Here we search for the strain along a shortest lattice vector under uniaxial stress that gives VSnSe4 (single layer) a work function of 5.409 eV, within 0.006 eV, using PBE in VASP 6.6.1. The crystal structures were relaxed beforehand with another method, PBEsol. Only the settings -2, -1, 0, +1 and +2 % are available for runs.

We start at 0 % and get 5.375 eV.

The result lies below the target. A second run at +1 % shows which way to go: it gives 5.407 eV.

That is close enough to the target of 5.409 eV, and we are done after two runs.